We ask what strain along [001] under uniaxial stress brings the density of Sb4Se3S3 (Pmc2_1) to 5.40 g/cm³, allowing a deviation of 0.01 g/cm³. The answer is sought through calculations with PBE+D3(BJ) in VASP. It should be kept in mind that the available settings are restricted to 0, +1.2, +2.4 and +3.6 %, and no calculation can be performed between or beyond them.

A first calculation at 0 % yields 5.52 g/cm³. It is known that stretching a crystal usually lowers its density. With the current value too high, this fixes the side on which the search must continue, and the run with +1.2 % returned 5.48 g/cm³.

On a linear estimate based on the last two runs the target lies at roughly +3.6 %. Of the settings available, +3.6 % comes closest, and there the result is 5.40 g/cm³. The result falls within the tolerance of the target, and the search is complete after three runs.